**AlB2PN2 (P3m1): biaxial strain in the (0001) plane required for a given Poisson's ratio**

We look for the biaxial strain in the (0001) plane at which AlB2PN2 (P3m1) has a Poisson's ratio of 0.283, within 0.002. The runs use PBEsol in Quantum ESPRESSO. Runs can be carried out at -3, -2, -1 and 0 % and at no other setting.

The first run, at -3 %, gives 0.338. The first run, made at the end of the available range, gave too high a value. This leaves the settings on one side only. Of these, -2 % is next, and it yields 0.303. From the last two runs, a straight line puts the target near -1.4 %. Taking the closest setting, -1 %, gives 0.286. The value moved toward the target but did not reach it. Going further, to 0 %, gives 0.278. Between -1 % and 0 % there is no further setting, and the target 0.283 falls between their results. Neither is within the tolerance. The best available setting is -1 %, which gives 0.286. Interpolating linearly gives an estimate of about -0.6 %.